The aim was a transverse strain of −0.29 % for Mg2CuO3 (Immm), to within 0.06 %, by adjusting the strain along [010] under uniaxial stress. The calculations used MACE-MPA-0 in MACE 0.3.16. The available settings are limited to -1.6, -0.8, +0.8 and +1.6 %, so the answer has to be taken from among these.

At −0.8 %, the calculation gives 0.29 %. Because a crystal that is stretched in one direction usually shrinks across it, and the current value is too high, the appropriate next step is +1.6 %. The run there gives −0.56 %. A straight line through the last two runs reaches the target at about +0.84 %. The nearest available setting is +0.8 %, which gave −0.28 %. This agrees with −0.29 % within the tolerance, so no further runs are needed.